Using PBE+D3(BJ) in the unnamed plane-wave code, we searched for the share of Se replaced by S at which the density of SiSe2 (Ibam) equalled 3.85 g/cm³ within 0.08 g/cm³. The available settings were 0, 25, 50, 75 and 100 %, and no calculations were made between or beyond them.

We began at 50 % and obtained 3.01 g/cm³. Too low, but one run alone did not reveal which way to move. A run at 100 % followed and gave 2.14 g/cm³. Drawing a straight line through the last two results, we estimated the target at about 2 %. We ran at 0 %, the nearest available setting, and obtained 3.81 g/cm³. With 3.81 g/cm³ at 0 %, the target of 3.85 g/cm³ was met after three runs.